# Dependence of the mean nearest-neighbour distance of InCuSe2 (I-42d) on thickness of a film with (110) faces

This section locates, by PET-OMAD-S calculations in UPET 0.3.1, the thickness of a film with (110) faces for which the mean nearest-neighbour distance of InCuSe2 (I-42d) equals 2.4139 Å within 0.0009 Å. Calculations are available only at 6.1, 8.2, 10.2 and 12.2 Å.

A first run at 10.2 Å returns 2.4103 Å.

This is below the target, and a single run does not show which way to move, so a second run is made at 8.2 Å. It gives 2.3982 Å.

The change went the wrong way. Reversing to 12.2 Å gives 2.4143 Å.

With this, the search for 2.4139 Å is complete after three runs.

The following table summarizes all runs in the order in which they were carried out.

```
thickness (Å)  mean nearest-neighbour distance (Å)
10.2                                        2.4103
8.2                                         2.3982
12.2                                        2.4143
```